Which value of the pressure brings LaSc2AlO6 (R3) to the wanted effective electron mass

My goal was an effective electron mass of 1.10 mₑ for LaSc2AlO6 (R3), within 0.01 mₑ, by adjusting the pressure. I did the calculations in CP2K at the LDA level. All structures had been relaxed with PBE first, and I used them as they were. I can't choose the setting freely. The runs can be done at 0, 3, 6, 9 and 12 GPa and at no other values.

I began with 0 GPa, which gave 1.00 mₑ. The value from my first run was too low, and that run had used the last setting available in that direction. That left one side only, so I tried 6 GPa and got 1.06 mₑ. Following a straight line through the last two results, I expected the target near 10.0 GPa. So I tried 9 GPa, the nearest setting, and got 1.08 mₑ. A straight line through the last two runs reaches the target at about 12.0 GPa. The nearest setting I could use was 12 GPa, and it gave 1.10 mₑ. That falls within the tolerance, so I did not need further runs. It took four runs in all.